For NaNO2 (Imm2), the question was which pressure would bring the density to 2.40 g/cm³, within 0.03 g/cm³. Runs with PET-OMat-S in UPET were made to settle it. Only 0, 2.5, 5 and 10 GPa were open to calculation, so the answer had to be chosen from among these values.

Starting at 10 GPa, we found 2.62 g/cm³.

Given a value that was too high, and given that pressure raises the density, the search moved to 2.5 GPa. The calculation returned 2.25 g/cm³.

Treating the last two results as lying on a straight line gave an estimate of about 5.5 GPa, so the next run was made at 5 GPa, yielding 2.39 g/cm³.

With the result inside the tolerance around the target of 2.40 g/cm³, the search finished after three runs.